The aim of this experiment is to find the biaxial strain in the (0001) plane at which TiO2 (P3_121) has a minimum direct gap of 3.451 eV, with a tolerance of 0.007 eV. The runs use PBEsol in VASP 6.6.1. The possible settings for a run are limited to 0, +1.2, +2.4 and +3.6 %, so the answer has to be found among these values.

Starting at 0 %, the result is 3.473 eV.

The value obtained at the extreme setting used first is too high. This leaves only the settings on one side to be examined, beginning with +2.4 %, for which the calculation gives 3.400 eV.

Assuming a straight-line dependence through the last two runs, the target would be met at about +0.7 %. At +1.2 %, the nearest available setting, the result is 3.450 eV.

This value satisfies the tolerance, so the protocol stops at this point.